Finding the share of Sn replaced by Pd at which SnO2 (rutile) reaches a given lattice parameter c

The problem is to find the share of Sn replaced by Pd at which the lattice parameter c of SnO2 (rutile) reaches 3.1905 Å, within 0.0005 Å. Calculations with r2SCAN in the unnamed code are used to answer it. Only the settings 0, 6.25, 12.5 and 25 % may be used for runs. Intermediate values are not accessible.

We begin at 0 %, which yields 3.2008 Å.

The first run was made at the extreme setting, and the value obtained is too high. Only settings on one side remain, so 6.25 % is taken next. It gives 3.1959 Å.

Drawing a straight line through the two most recent points, we expect the target at roughly 13.1 %. The closest setting we can use is 12.5 %. It gives 3.1932 Å.

We have moved the right way but have not yet gone far enough. A run at 25 % gives 3.1902 Å.

This lies within the tolerance of the target, and the search ends here after four runs.

For reference, interpolation between the runs gives about 23.75 % as the setting for exactly 3.1905 Å.